The question was which of 14 films that contain oxygen had a net spin moment per atom of 1.02 μB, within 0.03 μB. It was answered by LDA calculations in the unnamed code, one candidate after another.

The mean nearest-neighbour distance of each candidate was known from earlier calculations and is listed below.

```
candidate       crystal structure                     film  mean nearest-neighbour distance (Å)
MnMoO4(001)                  P2/c                    7.1 Å                                 1.84
Hf2V2SO7(010)                   –   13 Å, S at the surface                                 1.97
TiVO4(010)                   Cmmm                   12.9 Å                                 1.85
Mn2SO3(100)                     –    9 Å, S at the surface                                 1.89
Li2FeNiO4(100)              I-4m2                    5.9 Å                                 1.88
Cd3NiO4(10-10)                  –  12 Å, Ni at the surface                                 2.02
Cd3CuO4(10-10)                  –  12 Å, Cu at the surface                                 2.02
NaFeO2(11-20)                R-3m                    8.6 Å                                 1.95
HfVO4(010)                      –   13 Å, O at the surface                                 1.91
CdNiO2(11-20)                P3m1                    6.5 Å                                 1.90
Hf2V2SeO7(010)                  –  13 Å, Se at the surface                                 1.98
MnO2(100)                    Pnma                    4.5 Å                                 1.78
Mn2SeO3(100)                    –   9 Å, Se at the surface                                 1.93
TiAlO3(11-20)                 R3c                    7.4 Å                                 1.85
```

In earlier results for films that contain oxygen, those with a larger mean nearest-neighbour distance mostly had a smaller net spin moment per atom, and this trend guided the search.

MnMoO4(001) was taken as the first candidate. Its net spin moment per atom was 0.54 μB. Since the value was too low, MnO2(100) was calculated next, as its mean nearest-neighbour distance of 1.78 Å was smaller. The result was 1.00 μB. This crystal met the target of 1.02 μB and was therefore the one sought.